The search seeks, among 8 crystals of space group P4/mmm that contain ruthenium, one with an elastic constant C13 of 146 GPa to within 4 GPa, calculating each candidate in turn with r2SCAN in the unnamed code.

Earlier calculations give the following formation energies for the candidates.

```
candidate    formation energy (eV/atom)
Nb2CuRu                           -0.04
TaRhRu2                           -0.36
Cu2RuMo                            0.29
Al2NiRu                           -0.74
Al4Ni3Ru                          -0.72
TaNbRu2                           -0.33
IrRu                              -0.03
Al6Cu3PtRu2                       -0.59
```

The choice is guided by earlier results for crystals of space group P4/mmm that contain ruthenium, in which the elastic constant C13 is mostly higher where the formation energy is higher.

1. TaNbRu2 is taken first and gives 182 GPa.
2. The value is too high. Al6Cu3PtRu2 is calculated next, because its formation energy of -0.59 eV/atom is lower. The result is 144 GPa.

The search ends here, as this crystal fulfils the requirement.